Question: which of 11 films that contain antimony has an ionisation energy of 8.6 eV, within 0.1 eV? Method: r2SCAN in the unnamed code, one candidate per run.

The mean nearest-neighbour distances of the candidates come from earlier calculations. They are as follows.

| candidate | crystal structure | film | mean nearest-neighbour distance (Å) |
|---|---|---|---|
| MgSb2O6(100) | P4_2/mnm | 9.4 Å | 1.956 |
| In6SbAs2P3(10-10) | P31m | 13.0 Å | 2.575 |
| AgSbSe(010) | Pnma | 4.3 Å | 2.546 |
| Al4GaSb5(11-20) | R3m | 4.3 Å | 2.610 |
| In5Sb2AsP2(11-20) | R3m | 4.4 Å | 2.587 |
| Al3In3SbAs3P2(10-10) | P31m | 12.4 Å | 2.457 |
| Ga5Bi3Sb2(110) | – | 11 Å, Sb at the surface | 2.697 |
| AlGaIn3Sb5(11-20) | R3m | 9.0 Å | 2.737 |
| In4CdSb4S(11-20) | R3m | 6.8 Å | 2.724 |
| Al2SbP(11-20) | P3m1 | 18.4 Å | 2.434 |
| NaSb(001) | P2_1/c | 11.0 Å | 3.032 |

For films that contain antimony, the ionisation energy mostly falls as the mean nearest-neighbour distance rises. Earlier results show this. The choice of the next candidate follows it.

The first candidate is In4CdSb4S(11-20). Its ionisation energy comes out at 5.0 eV.

Below the target. The search turns to MgSb2O6(100), whose mean nearest-neighbour distance is 1.956 Å, a smaller value. Its result is 8.6 eV.

The search ends with this crystal, after two runs. Its result is within the tolerance.